Calculations with PBEsol in VASP, made for one candidate at a time, are used to identify which of 12 crystals of 5 elements has a Young's modulus of 29.9 GPa, within 6.0 GPa. Earlier calculations give the mean nearest-neighbour distance of each candidate, as listed below.

```
candidate       structure  mean nearest-neighbour distance (Å)
ScAlGaBiO6             R3                                1.980
LiTaNbAgO6             R3                                1.979
BaNaNbSnO6          F-43m                                2.161
Al2In2SbAsP2           Pm                                2.464
Mg2ZnAl3Sb3Te3         Cm                                2.674
Be2SiSnSb2As2          P1                                2.359
Mg3Zn2CdSe3S3        P31m                                2.411
ZrHfTiGeO8            I-4                                1.867
Mg2ZnCdSeS3          Amm2                                2.428
Ba3Al3SiGe2H3          R3                                2.145
CsRbLiInCl6         F-43m                                2.737
Mg3SiGe2P3N3         P31m                                1.976
```

Previous results show a trend within crystals of 5 elements: a larger mean nearest-neighbour distance mostly goes with a lower Young's modulus. The search uses this to choose. The search starts with Mg3SiGe2P3N3, whose Young's modulus is found to be 107.8 GPa. The value is above the target. Moving to a larger mean nearest-neighbour distance, the search turns to Mg3Zn2CdSe3S3 (2.411 Å), which gives 52.2 GPa. From a straight line through the two latest points, a mean nearest-neighbour distance of about 2.585 Å is expected to meet the target. Next comes Mg2ZnAl3Sb3Te3, whose mean nearest-neighbour distance of 2.674 Å is the closest available, with a result of 54.1 GPa. For Mg2ZnAl3Sb3Te3, the result departs from the target instead of approaching it, so the mean nearest-neighbour distance alone does not decide the outcome. The search goes on. A larger mean nearest-neighbour distance is needed after this high result, and CsRbLiInCl6, at 2.737 Å, is calculated next, giving 33.8 GPa. With this value inside the tolerance, the search is complete after four runs.